Runs with PBEsol in VASP determine at which pressure the Poisson's ratio of Zr (hcp) equals 0.3645, within 0.0010. We can run calculations only at 0, 1.5, 3 and 4.5 GPa.

The first run, at 0 GPa, gives 0.3551.

Because the first run already sits at an extreme setting and its value is too low, the search can only move in one direction. The next run takes 1.5 GPa and yields 0.3639. This value falls within the tolerance, and the search concludes.